The aim is to find, among 14 bismuth-doped crystals, one with a change in volume per atom of 3.8 % within 0.1 %. Candidates are calculated one by one using PET-OMAD-S in UPET. The distance to the site's neighbours of each candidate is known from earlier calculations and is listed below.

```json
[
  {"candidate": "InAgSe2", "crystal structure": "R-3m", "defect": "Bi-doped, cell of 52 atoms", "mean distance to neighbours (Å)": 2.94},
  {"candidate": "HfSnTe2S2", "crystal structure": "Imma", "defect": "Bi-doped, cell of 24 atoms", "mean distance to neighbours (Å)": 2.78},
  {"candidate": "Si3Ge2", "crystal structure": "R-3m", "defect": "Bi-doped, cell of 30 atoms", "mean distance to neighbours (Å)": 2.67},
  {"candidate": "IrTeSe", "crystal structure": "R3", "defect": "Bi-doped, cell of 24 atoms", "mean distance to neighbours (Å)": 2.73},
  {"candidate": "InSb", "crystal structure": "zinc blende", "defect": "Bi-doped, cell of 32 atoms", "mean distance to neighbours (Å)": 2.88},
  {"candidate": "Si3Ge", "crystal structure": "R3", "defect": "Bi-doped, cell of 24 atoms", "mean distance to neighbours (Å)": 2.67},
  {"candidate": "TaW2N3", "crystal structure": "R32", "defect": "Bi-doped, +2% biaxial strain in the (0001) plane, cell of 24 atoms", "mean distance to neighbours (Å)": 2.43},
  {"candidate": "Re3MoTe4S4", "crystal structure": "R3m", "defect": "Bi-doped, cell of 24 atoms", "mean distance to neighbours (Å)": 2.85},
  {"candidate": "CaRu4Sn6", "crystal structure": "I-42m", "defect": "Bi-doped, cell of 33 atoms", "mean distance to neighbours (Å)": 2.68},
  {"candidate": "TiMoN2", "crystal structure": "P-6m2", "defect": "Bi-doped, cell of 36 atoms", "mean distance to neighbours (Å)": 2.35},
  {"candidate": "ZnS", "crystal structure": "R3m", "defect": "Bi-doped, cell of 30 atoms", "mean distance to neighbours (Å)": 2.69},
  {"candidate": "Ba3Zn3P2TeO14", "crystal structure": "P321", "defect": "Bi-doped, cell of 46 atoms", "mean distance to neighbours (Å)": 2.00},
  {"candidate": "Si4GeSn3", "crystal structure": "P-43m", "defect": "Bi-doped, cell of 32 atoms", "mean distance to neighbours (Å)": 2.72},
  {"candidate": "MoN", "crystal structure": "WC type", "defect": "Bi-doped, cell of 36 atoms", "mean distance to neighbours (Å)": 2.39}
]
```

Earlier results for bismuth-doped crystals show that those with a larger distance to the site's neighbours mostly have a smaller change in volume per atom, and this guides the choice of the next candidate.

The search starts with Bi-doped CaRu4Sn6. Its change in volume per atom comes out at 0.5 %. As the value falls short of the target, a crystal with a smaller distance to the site's neighbours is chosen next. This is Bi-doped MoN, at 2.39 Å, and the result is 3.4 %. Drawing a straight line through the two most recent results points to a distance to the site's neighbours near 2.35 Å. We therefore try Bi-doped TiMoN2 (2.35 Å) and obtain 3.8 %. This crystal meets the target of 3.8 %, which concludes the search after three runs.